Which of the crystals that contain oxygen reaches a given longitudinal speed of sound

The runs below search 13 crystals that contain oxygen for one whose longitudinal speed of sound is 5.767 km/s, allowing 0.200 km/s either way. Each run covers one candidate and uses PET-OMat-S in UPET. For each candidate, the volume per atom is already known from previous calculations. These values are listed below.

| candidate | structure | volume per atom (Å³) |
|---|---|---|
| SiO2 | P4_2/mnm | 8.050 |
| LaFeAs2O6 | R3m | 17.316 |
| WMo3O12 | P1 | 14.003 |
| MnZn5O6 | P3m1 | 12.712 |
| Sr2MnO3 | C2/c | 16.487 |
| Cr2TlBiO6 | Pmm2 | 13.585 |
| Nb3VO8 | Cmmm | 12.076 |
| PbO2 | Pbcn | 14.393 |
| KV2SbO8 | R-3 | 16.820 |
| GeO2 | R32 | 19.371 |
| Mg3ZnO4 | Pm-3m | 9.789 |
| Li3Co2NiO6 | C2/m | 8.362 |
| Li2CuMo2O8 | P-1 | 11.173 |

Within crystals that contain oxygen, previous results show an opposite trend between the two properties: as the volume per atom increases, the longitudinal speed of sound mostly decreases. The next candidate is chosen with this in mind.

The search starts with LaFeAs2O6, whose longitudinal speed of sound turns out to be 4.613 km/s.

That is below the target. The next candidate therefore has a smaller volume per atom: PbO2, at 14.393 Å³, which gives 4.101 km/s.

Contrary to the rule of thumb, PbO2 moved the result away from the target. The volume per atom alone does not decide the outcome, and the search goes on. To bring the result up, the search picks a crystal with a smaller volume per atom: Nb3VO8 (12.076 Å³). It gives 7.422 km/s.

Drawing a straight line through the last two points gives a volume per atom of roughly 13.231 Å³ for the target, and the nearest remaining candidate, Cr2TlBiO6 (13.585 Å³), yields 3.859 km/s.

By a linear estimate from the last two results, the target corresponds to a volume per atom near 12.777 Å³. The closest remaining candidate is MnZn5O6 (12.712 Å³), which yields 5.808 km/s.

The search stops here, since this crystal is the one that was looked for.